**A target elastic constant C44 among crystals that contain silicon**

We seek, among 11 crystals that contain silicon, a crystal whose elastic constant C44 is 79.2 GPa, to within 3.0 GPa. Candidates are calculated one after another with SevenNet-0 in SevenNet. The table below lists the volume per atom of each candidate, as known from earlier calculations.

| candidate | volume per atom (Å³) |
|---|---|
| Co2Ni2RuSi10 (I4mm) | 13.5 |
| Ti3Co3SiGe2 (P-6) | 13.6 |
| Co3W3Si2Ge (P-62m) | 13.1 |
| Si2Ge3Sn (I-4m2) | 24.1 |
| MgSiN2 (I-42d) | 10.8 |
| Mg2SiSnAs4 (I-4) | 26.3 |
| SiPbB2O6 (R-3) | 10.7 |
| Co3W3Si2Ge (P-6) | 13.1 |
| Si9Ge (I-4) | 20.7 |
| TaSi4C5 (R3m) | 11.1 |
| Zr3Ni2RuSi3 (P3m1) | 17.4 |

Among crystals that contain silicon, a larger volume per atom has in earlier results mostly gone together with a lower elastic constant C44. The search draws on this tendency.

The first candidate is Mg2SiSnAs4. Its elastic constant C44 comes out as 17.8 GPa. Since the value is too low, the next candidate should have a smaller volume per atom. For Zr3Ni2RuSi3 (17.4 Å³), the result is 39.6 GPa. Too low a result points to a crystal with a smaller volume per atom. The choice is TaSi4C5, with 11.1 Å³. It yields 79.0 GPa. This meets the target of 79.2 GPa within the tolerance. The crystal sought has been found after three runs.